Setting the band gap of Li4I2O (single layer) by varying the biaxial strain in its plane

At which biaxial strain in its plane does the band gap of Li4I2O (single layer) come to 4.325 eV, within 0.008 eV? This question is answered here with PBEsol calculations in VASP. Only the settings 0, +0.75, +1.5 and +2.25 % were available for the runs.

Starting at 0 %, the calculation returns 4.431 eV. Run one used an end setting and came out too high. That leaves settings on one side only. Next is +0.75 %, which gives 4.381 eV.

A straight line through the last two runs reaches the target at about +1.59 %, so the next run was made at the nearest available setting, +1.5 %, which gives 4.329 eV. As this falls within the allowed deviation from 4.325 eV, the search stopped here, having taken three runs in total.